This section determines, by PBEsol calculations in the unnamed code, the biaxial strain in the (001) plane that brings the volume per atom of ThReB4 (Cmmm) to 10.773 Å³ within 0.020 Å³. The set of permitted settings is restricted to -1, 0, +1 and +2 %.

The search begins at 0 %, where the value obtained is 10.916 Å³.

It is known that stretching a crystal usually gives it more volume. With the present value too high, the next run uses -1 % and gives 10.764 Å³.

The result lies within the tolerance, so the search ends here.